### Search for the biaxial strain in the (0001) plane that gives ZnCdSn2O6 (R3) the wanted volume per atom

Using VASP with PBE, a series of runs for ZnCdSn2O6 (R3) was made to locate the biaxial strain in the (0001) plane that gives a volume per atom of 12.52 Å³ to within 0.02 Å³. Only the settings -2.4, -1.6, -0.8 and 0 % were accessible in the calculations.

The search begins at -0.8 %, where the result is 12.63 Å³. So far the result is too high, and stretching a crystal usually gives it more volume. The search therefore moves to -1.6 %, where the value is 12.52 Å³. That is close enough to 12.52 Å³, and the search concludes after two runs.